mBJ calculations in VASP 6.6.1 are used to identify, among 12 crystals of space group R3m, a crystal whose minimum direct gap equals 3.17 eV within 0.09 eV. One candidate is calculated at a time. The geometries used here were obtained from an earlier relaxation with r2SCAN. The following table gives the mean atomic mass of each candidate, which is known in advance.

| candidate | mean atomic mass (u) |
|---|---|
| InCdPS | 72.57 |
| Al3Ga2P5 | 37.53 |
| MgHgTeSe | 107.87 |
| Mg2Zn5O7 | 34.82 |
| YGe3H3O6 | 31.22 |
| InCdAsS | 83.55 |
| AlGaIn3N5 | 51.12 |
| MgCdTe2 | 97.98 |
| ScZnInO4 | 41.31 |
| TlGeI3 | 131.54 |
| InCdSbS | 95.26 |
| GeTe | 100.11 |

The choice of candidates is guided by earlier results for crystals of space group R3m, in which those with a higher mean atomic mass mostly show a smaller minimum direct gap.

A value of 2.86 eV is obtained for Al3Ga2P5, the first candidate. The result lies below the target, and the next candidate is therefore YGe3H3O6, whose mean atomic mass is lower at 31.22 u. A value of 3.15 eV is obtained. The target of 3.17 eV is thus met by this crystal, and no further candidates were examined.